This record addresses the following question: which of 10 crystals that contain sulfur has an effective electron mass of 0.47 mₑ, within 0.02 mₑ? The effective electron mass is calculated for one candidate at a time with PBE+D3(BJ) in GPAW. Earlier calculations give the following values of minimum direct gap for the candidates.

| candidate | structure | minimum direct gap (eV) |
|---|---|---|
| WMo3S8 | P-6m2 | 1.56 |
| ZnSnS3 | P3m1 | 0.92 |
| Ga8Te2Se5S | Pm | 0.59 |
| Al4Te2SeS | Pm | 0.99 |
| ZrHf3Se4S4 | Pm | 0.63 |
| W3MoS8 | P-6m2 | 1.48 |
| In4Se3S | Pmn2_1 | 0.47 |
| Ag2SO4 | Fddd | 1.42 |
| HfSn2S6 | R-3 | 0.95 |
| Zn2TeS | P3m1 | 0.32 |

The choice of candidate is guided by earlier results for crystals that contain sulfur: where the minimum direct gap is larger, the effective electron mass is mostly larger as well.

The search starts with ZnSnS3, which gives 0.40 mₑ. This result is too low. A crystal with a larger minimum direct gap is therefore next. This is Al4Te2SeS, with a minimum direct gap of 0.99 eV. It gives 0.50 mₑ. The value is above the target. Next comes a crystal with a smaller minimum direct gap: HfSn2S6, at 0.95 eV. Its result is 0.49 mₑ. As the result falls within the tolerance, this crystal is the one the search was for.